The target is an ionisation energy of 5.82 eV, within 0.05 eV, among 12 films that contain selenium. The ionisation energy is obtained for one candidate at a time from LDA calculations in SIESTA 5.4.2. Prior to these calculations, all structures were relaxed with PBE.

The following table lists the band gap of the candidates, taken from earlier calculations.

```json
[
  {"candidate": "ZnSe(10-10)", "crystal structure": "wurtzite", "film": "14.0 Å", "band gap (eV)": 1.6},
  {"candidate": "Zn5TeSe4(100)", "crystal structure": "I-4m2", "film": "6.2 Å", "band gap (eV)": 1.7},
  {"candidate": "AlInCu2Se4(11-20)", "crystal structure": "P-3m1", "film": "3.9 Å", "band gap (eV)": 2.0},
  {"candidate": "Pb6Te2SeS3(110)", "crystal structure": "P2/m", "film": "3.8 Å", "band gap (eV)": 0.3},
  {"candidate": "ZnHg2SeS2(11-20)", "crystal structure": "P3m1", "film": "8.3 Å", "band gap (eV)": 1.2},
  {"candidate": "Ge4Se5S3(100)", "crystal structure": "C2", "film": "10.2 Å", "band gap (eV)": 1.2},
  {"candidate": "GaCuSe2(110)", "crystal structure": "I-42d", "film": "8.0 Å", "band gap (eV)": 1.0},
  {"candidate": "ZnHg2Te2Se(100)", "crystal structure": "I-4m2", "film": "4.5 Å", "band gap (eV)": 1.4},
  {"candidate": "Zn2SeS(11-20)", "crystal structure": "–", "film": "8 Å, S at the surface", "band gap (eV)": 2.3},
  {"candidate": "Zn3Cd2SeS4(11-20)", "crystal structure": "R3m", "film": "4.0 Å", "band gap (eV)": 2.6},
  {"candidate": "Zn4SeS3(010)", "crystal structure": "Cm", "film": "3.9 Å", "band gap (eV)": 3.1},
  {"candidate": "NaBiSe2(001)", "crystal structure": "Fd-3m", "film": "6.0 Å", "band gap (eV)": 1.7}
]
```

Earlier results for films that contain selenium show that those with a larger band gap mostly have a higher ionisation energy. This guides the choice of candidates.

1. The search begins with ZnHg2Te2Se(100), which gives 5.48 eV.
2. Since the value is too low, a candidate with a larger band gap follows, namely Zn5TeSe4(100) with 1.7 eV. The calculation gives 5.50 eV.
3. With the value too low, AlInCu2Se4(11-20) is chosen next for its larger band gap of 2.0 eV. Its result is 5.83 eV.

This crystal is therefore the one sought, and the search ends.